The strain normal to the plane of HfSeS (P2/m) depends on the biaxial strain in the (100) plane. We look for the biaxial strain in the (100) plane that gives -1.597 %, within 0.100 %. For this we run rev-vdW-DF2 calculations in CP2K. The calculations can be done only at -3, -1.5, +1.5 and +3 %.

We start at +1.5 %. The result is -0.761 %.

Our value is too high. It is known that a crystal that is stretched in a plane usually gets thinner across it. This points to +3 % as the next setting. With +3 %, the value is -1.573 %.

The value lies within the tolerance. We stop after two runs.